Finding which of the 12 crystals of three elements has a longitudinal speed of sound of 3.09 km/s, within 0.20 km/s, meant calculating the candidates one after the other, which I did with r2SCAN+D3(BJ) in GPAW 26.7.0. The mean atomic mass was known beforehand for all candidates, and I have listed it in the table below.

```
candidate         structure  mean atomic mass (u)
GaAlP2                P-4m2                    40
LiPSe2                 C2/m                    49
Li3BrCl2             I4/mmm                    29
AlBP2                   R3m                    25
AlGa2Sb3              I-4m2                    89
LiZnAs         half-Heusler                    49
Cd2SeS                P-4m2                    84
LiInTe2               I-42d                    94
KNaTe                P4/nmm                    63
CsPbI3     cubic perovskite                   144
CsPbCl3    cubic perovskite                    89
Na2HF                P4/mmm                    16
```

Among crystals of three elements, a higher mean atomic mass has mostly gone with a lower longitudinal speed of sound in earlier results, which helped decide which candidate to try. To begin with I took CsPbI3, which gave 2.44 km/s. That is too low, so next I took a crystal with a lower mean atomic mass: LiInTe2, whose mean atomic mass is 94 u. It gave 3.02 km/s. This is therefore the crystal the search was meant to find, reached after two runs.